The pressure at which TaNbAl6 (C2/m) reaches a target lattice parameter a

We determine the pressure at which TaNbAl6 (C2/m) has a lattice parameter a of 9.187 Å. The tolerance is 0.008 Å. Calculations use PBEsol as implemented in VASP. Calculations are available only at 0, 2, 4 and 8 GPa.

At 0 GPa, the first calculation yields 9.353 Å.

The result to date is too high. The next step follows from the fact that pressure usually shortens the lattice parameters. Setting 2 GPa gives 9.307 Å.

A linear estimate places the target near 7.2 GPa. The closest available setting is 8 GPa. The run gives 9.184 Å.

This is within the tolerance, so no further run is needed.